# Locating a crystal with a set surface energy among films with (110) faces that contain mercury

Which of 10 films with (110) faces that contain mercury has a surface energy of 0.574 J/m², within 0.020 J/m²? Candidates are run in turn with r2SCAN in VASP 6.6.1.

For each candidate, the mean nearest-neighbour distance from earlier calculations is as follows.

| candidate | crystal structure | film | mean nearest-neighbour distance (Å) |
|---|---|---|---|
| LiHg(110) | CsCl type | 11.5 Å | 2.8343 |
| HgTe(110) | zinc blende | 6.9 Å | 2.7978 |
| CdHgS2(110) | Pmn2_1 | 14.6 Å | 2.4968 |
| YHg(110) | CsCl type | 10.4 Å | 3.1719 |
| CaHg(110) | CsCl type | 7.9 Å | 3.2055 |
| KHg2(110) | Imma | 4.3 Å | 3.2371 |
| CsYHgSe3(110) | Cmcm | 8.1 Å | 2.8058 |
| HgSe(110) | zinc blende | 8.7 Å | 2.5998 |
| HgS(110) | zinc blende | 10.4 Å | 2.5168 |
| HgCdTe2(110) | Pmc2_1 | 8.0 Å | 2.7700 |

The choice of candidates follows a trend seen earlier for films with (110) faces that contain mercury. Where the mean nearest-neighbour distance is larger, the surface energy is mostly higher as well.

1. First candidate: HgSe(110). Calculated surface energy: 0.165 J/m².
2. This is too low, so a crystal with a larger mean nearest-neighbour distance is next: YHg(110), with 3.1719 Å. It gives 1.027 J/m².
3. Linear estimate from the last two points: mean nearest-neighbour distance about 2.8712 Å. The closest remaining candidate is LiHg(110), at 2.8343 Å, which yields 0.579 J/m².

This crystal meets the target, and no further candidates need to be checked.